The goal is a band gap of 2.19 eV, within 0.20 eV. We test 11 crystals that contain silicon one by one, using rSCAN in GPAW 26.7.0. All geometries had been optimized with PBEsol before this work.

The known mean atomic masses of the candidates are as follows.

| candidate | structure | mean atomic mass (u) |
|---|---|---|
| YScSi2O7 | C2 | 27 |
| SiGe | Imm2 | 50 |
| HfSi5N8 | F-43m | 31 |
| CoSi2 | fluorite | 38 |
| W3Si4Ge2 | C2/m | 90 |
| AgSiB | P6_3/mmc | 49 |
| Si2GeC | Pmn2_1 | 35 |
| Si3N4 | I-43d | 20 |
| NiPtSiGe | P4mm | 89 |
| ZrHfSi2O8 | I-4m2 | 38 |
| SiGe | R-3m | 50 |

For crystals that contain silicon, mean atomic mass and band gap mostly move in opposite directions in earlier results. A higher mean atomic mass therefore suggests a smaller band gap. For CoSi2, the first candidate, the band gap is 0.00 eV. Below the target, the search moves to a lower mean atomic mass and takes YScSi2O7 (27 u). This gives 5.31 eV. Since the value is too high, we try Si2GeC. Its mean atomic mass of 35 u is higher. The result is 0.00 eV. A straight line gives about 32 u for the mean atomic mass. Among the remaining crystals, HfSi5N8 (31 u) is nearest. The result is 3.79 eV. The search ended without a match. The results so far and the search rule place the wanted mean atomic mass between 31 u and 35 u. No untried candidate falls in that range. The closest result was that of HfSi5N8, at 3.79 eV.